Which biaxial strain in the (100) plane gives YB3O6 (Ibam) the wanted effective electron mass

Goal: an effective electron mass of 1.03 mₑ for YB3O6 (Ibam), within 0.01 mₑ, by choice of biaxial strain in the (100) plane. The runs are done with r2SCAN+SOC in the unnamed plane-wave code. The choice of settings is limited to -2.4, -1.2, 0, +1.2 and +2.4 %.

The first run, at -2.4 %, gives 0.89 mₑ.

The first result, taken at an end of the range, was too low. This leaves only one direction open. Running with 0 % gives 0.98 mₑ.

Fitting a straight line to the last two results puts the target near +1.3 %. The run at +1.2 %, the nearest setting, gives 1.03 mₑ.

This meets the target of 1.03 mₑ within the tolerance, and the search stops.

The table below lists all runs described above, in the order in which they were made.

| strain (%) | electron mass (mₑ) |
|---|---|
| -2.4 | 0.89 |
| 0 | 0.98 |
| 1.2 | 1.03 |